The electronic permittivity of crystals that contain sulfur and selection of a candidate with the target value

Which of 12 crystals that contain sulfur has an electronic permittivity of 4.584, within 0.060, was determined by calculating the electronic permittivity of the candidates one by one with HLE16 in VASP. All calculations were performed on geometries previously relaxed with r2SCAN.

Earlier calculations provide the band gap for every candidate. These values are given below.

| candidate | band gap (eV) |
|---|---|
| Mg6Se5S (P-62m) | 3.095 |
| Mg3ZnS4 (P-43m) | 4.469 |
| MgS (NiAs type) | 4.263 |
| Mg2GaAgS4 (I-42m) | 3.473 |
| Mg2GaAuS4 (I-42m) | 2.654 |
| Mg6SeS5 (P-62m) | 3.970 |
| LiGaSeS (I2_12_12_1) | 3.384 |
| Ba2HfS4 (I4/mmm) | 1.113 |
| Zn3CdSeS3 (P3m1) | 2.789 |
| Zn3HgSeS3 (P3m1) | 2.072 |
| BeS (zinc blende) | 4.622 |
| Mg3SeS2 (Cmcm) | 3.770 |

Among crystals that contain sulfur, a larger band gap has been found in earlier results to go mostly with a lower electronic permittivity, and the selection was guided accordingly.

A value of 5.699 was obtained for the first candidate, Ba2HfS4. As the value was too high, Mg6Se5S was taken next because of its larger band gap of 3.095 eV. A value of 5.268 was obtained. This result is too high, so a crystal with a larger band gap was chosen next: Mg3ZnS4, whose band gap is 4.469 eV. It gave 3.496. According to a linear estimate, the target corresponded to a band gap of about 3.625 eV. The next candidate was Mg3SeS2 (3.770 eV), which gave 4.821. Fitting a straight line to the last two results pointed to a band gap of about 3.895 eV. Next was Mg6SeS5, with 3.970 eV, the nearest available. Result: 4.674. The result lay above the target. Accordingly, a candidate with a larger band gap was selected, namely MgS (4.263 eV), which gave 4.530. Since this result lies within the tolerance, the search was concluded with this crystal.